This protocol describes a search for the biaxial strain in its plane at which the film height of NbSe2 (single layer) equals 3.369 Å within 0.006 Å. All runs use PBEsol in GPAW 26.7.0. No settings other than -2.4, -1.2, 0, +1.2 and +2.4 % can be used for a run.

The starting point is 0 %, with a result of 3.342 Å. The result lies below the target. Since one run gives no direction, we probe at -1.2 % and get 3.372 Å. That is close enough to the target, and no further run is needed. By interpolation between the runs, the setting for exactly 3.369 Å is about -1.08 %.